### Picking one of the films with (11-20) faces by its electron affinity

Among 12 films with (11-20) faces, we want one whose electron affinity is 4.3 eV, within 0.1 eV. The electron affinity comes from PBEsol calculations in Quantum ESPRESSO 7.5, one crystal at a time. For each candidate, the band gap is known from earlier work. Here are the values.

```
candidate          crystal structure   film  band gap (eV)
B5Sb2AsP2(11-20)                 R3m  6.9 Å           0.29
AlGaB2N4(11-20)                 P3m1  4.3 Å           1.57
Al3In2As5(11-20)                 R3m  6.2 Å           0.31
MgZnNF(11-20)                  P-6m2  3.5 Å           2.43
K5Br2Cl3(11-20)                 R-3m  6.8 Å           3.93
Cs2BrCl(11-20)                  R-3m  5.0 Å           4.28
Cd5Te2SeS2(11-20)                R3m  6.5 Å           1.49
KHgSb(11-20)                P6_3/mmc  7.2 Å           0.23
AlGa2N3(11-20)                  P3m1  9.5 Å           1.88
ZnHgSeS(11-20)                   R3m  6.1 Å           1.26
AlBN2(11-20)                     R3m  8.5 Å           2.37
AlInO3(11-20)                    R3m  8.1 Å           1.61
```

This rule holds for films with (11-20) faces in earlier results: if the band gap is larger, the electron affinity is mostly smaller. It guides the search.

1. We start with AlGaB2N4(11-20). Its electron affinity comes out as 3.5 eV.
2. The result is too low, so we go to a smaller band gap. The next candidate is Al3In2As5(11-20) (band gap 0.31 eV). We get 4.9 eV.
3. From the last two points, a straight line suggests a band gap near 0.85 eV. We take ZnHgSeS(11-20), which has 1.26 eV. The result is 4.4 eV.

This value is close enough to 4.3 eV. We have found our crystal.